Finding the biaxial strain in the (001) plane at which NbN (I4_1md) reaches a target volume per atom

We want the biaxial strain in the (001) plane at which NbN (I4_1md) has a volume per atom of 10.97 Å³. A tolerance of 0.02 Å³ is allowed. The runs use PBE in CP2K. The available settings are -2.25, -1.5, -0.75 and 0 %. No other values can be run.

At 0 %, the first run gives 11.08 Å³.

So far the value is too high. Physics helps here: stretching a crystal usually gives it more volume. The next run therefore uses -0.75 % and gives 10.96 Å³.

That is close enough to 10.97 Å³. We stop here.